**Search over pressure for the volume per atom of CaO (rock salt)**

At which pressure does the volume per atom of CaO (rock salt) reach 13.491 Å³, within 0.070 Å³? Calculations with r2SCAN in VASP answer this. The available settings are limited to 0, 4, 8 and 16 GPa.

At 0 GPa, the first result is 13.896 Å³. So far the value was too high. The next setting, 8 GPa, lies on the side indicated by the fact that pressure lowers the volume per atom. Its result was 13.087 Å³. A linear estimate from the last two results puts the target near 4.0 GPa. The closest setting is 4 GPa, which gives 13.460 Å³. With 13.460 Å³ at 4 GPa, the target of 13.491 Å³ is met after three runs.

Below, each run appears in the order in which it was made.

| pressure (GPa) | volume per atom (Å³) |
|---|---|
| 0 | 13.896 |
| 8 | 13.087 |
| 4 | 13.460 |